The aim is to find the biaxial strain in the (100) plane for which In2SbAs (P-4m2) has a volume per atom of 29.99 Å³, to within 0.04 Å³. Calculations with PET-OMAD-S+D3(BJ), carried out in UPET, serve this purpose. Calculations can be performed only at the following settings: -2.25, -1.5, -0.75 and 0 %.

An initial calculation at 0 % yields 30.28 Å³. It is known that stretching a crystal usually gives it more volume. As the value at this stage is too high, the search proceeds to -1.5 %, which gives 29.76 Å³. A straight line fitted to the last two values meets the target at approximately -0.84 %. The run at -0.75 %, the setting closest to this estimate, returns 30.01 Å³. The value falls within the accepted tolerance, which brings the search to an end after three runs.